The task is to find which of 12 crystals that contain oxygen has a maximum zone-centre phonon frequency without LO shift of 659.66 cm⁻¹, within 20.00 cm⁻¹. The maximum zone-centre phonon frequency without LO shift is calculated for one candidate at a time with PBEsol in the unnamed plane-wave code.

The table below gives the known mean atomic mass of every candidate.

| candidate | mean atomic mass (u) |
|---|---|
| LaIn2SbO6 (R32) | 58.63 |
| CrAg2O4 (Cmcm) | 47.39 |
| HfSeO (half-Heusler) | 91.15 |
| Zn2CdO3 (Imm2) | 48.53 |
| SnSeO4 (Pnma) | 43.61 |
| SrCoGe2O6 (C2/c) | 38.78 |
| ZrSiO4 (C2/m) | 30.55 |
| HfTiPb2O6 (Amm2) | 73.68 |
| Mg3Zn2O5 (R-3m) | 28.37 |
| SeO2 (P2_12_12_1) | 36.99 |
| YAgO2 (P6_3/mmc) | 57.19 |
| LiTaO3 (R3c) | 47.18 |

For crystals that contain oxygen, earlier results indicate that the maximum zone-centre phonon frequency without LO shift is mostly lower where the mean atomic mass is higher. This trend is used to select the next candidate.

Starting with SnSeO4, the calculated maximum zone-centre phonon frequency without LO shift is 883.00 cm⁻¹. Since the value exceeds the target, the search moves to a higher mean atomic mass and takes LaIn2SbO6 (58.63 u). Its result is 617.43 cm⁻¹. Joining the two latest results by a straight line gives a mean atomic mass of roughly 56.24 u for the target. Among those left, YAgO2, with 57.19 u, lies nearest. Its result is 651.92 cm⁻¹. The result agrees with the target of 659.66 cm⁻¹ within the tolerance, and this crystal is therefore the one that was sought.